At which pressure does the density of Sb (Pm-3m) come to 6.746 g/cm³, within 0.008 g/cm³? We answer this with calculations using PBE in VASP. Runs are possible only at 0, 0.5, 1 and 1.5 GPa, and the search therefore stays within this set.

The first run, at 0.5 GPa, gives 6.802 g/cm³. So far the value is too high. We know that pressure raises the density. The next run therefore uses 0 GPa and returns 6.745 g/cm³. The value falls within the tolerance. We stop the search. Exactly 6.746 g/cm³ would follow at about 0.009 GPa, by interpolation between the runs.